Runs with LDA in CP2K were carried out on Mo3Ge (Pm-3n) to find the pressure that gives a change in volume per atom of −1.27 %, within 0.10 %. The runs are limited to 1.5, 3, 4.5 and 6 GPa, and no other settings can be calculated.

A first run was made at 6 GPa, giving −2.08 %. As the value from the first run, made at the edge of the available settings, was too low, only settings on one side are left to be considered. The run with 4.5 GPa gives −1.59 %. The linear estimate based on the last two runs is about 3.5 GPa. Since 3 GPa is the nearest available setting, it was chosen, giving −1.07 %. No available setting meets the tolerance. The results for the neighbouring settings 3 GPa and 4.5 GPa enclose the target of −1.27 %, and the closer of the two is obtained with 3 GPa, at −1.07 %. Linear interpolation between them places the target at about 3.6 GPa.

For reference, the runs are tabulated below in the sequence in which they were performed.

```
pressure (GPa)  change in volume (%)
6                              −2.08
4.5                            −1.59
3                              −1.07
```